At which share of Ir replaced by Rh does the lattice parameter c of Co3Ir (P-6m2) come to 8.2616 Å, within 0.0007 Å? To answer this, revPBE calculations are run in SIESTA at several settings. Runs are available only at the following settings: 0, 33.3, 66.7 and 100 %.

The search starts at 0 %, where the result is 8.2515 Å.

With the first run at the edge of the available settings already too low, the search can only continue in one direction. It proceeds to 66.7 %, where the result is 8.2619 Å.

With this result inside the tolerance, the workflow stops, having used two runs in total.

If the results are interpolated, the setting for exactly 8.2616 Å comes out at about 64.8 %.